Matching a required band gap within crystals that contain tantalum

To find a band gap of 2.4 eV within 0.1 eV among 13 crystals that contain tantalum, the candidates are calculated one by one with PBE0 in VASP 6.6.1. All calculations start from structures relaxed beforehand with PBEsol.

The following table gives the known mean atomic mass of every candidate.

```
candidate,structure,mean atomic mass (u)
TaCu3Te4,P-43m,110.25
Sr2ScTaO6,C2/c,49.71
Ba2TaBiO6,Pmm2,76.06
TaNbO5,Pmc2_1,50.55
ScTa2AlO8,P2,46.82
TaAlO4,I-4m2,45.32
TaAlO4,P-4m2,45.32
LuTaO4,I-4m2,69.99
Sr2TaInO6,Fm-3m,56.70
Ta2NbSbO10,Pm,52.61
LuSc2TaO7,C222_1,50.71
TaTe4,P4/mcc,138.27
Ba2ScTaO6,Pmm2,59.66
```

Among crystals that contain tantalum, a higher mean atomic mass mostly goes with a smaller value of band gap, according to earlier results. The search makes use of this. First, Ba2TaBiO6 is calculated, giving a band gap of 3.6 eV. This result is too high, so the next candidate has a higher mean atomic mass: TaCu3Te4, with 110.25 u. It gives 2.4 eV. This crystal fulfils the condition, which concludes the search.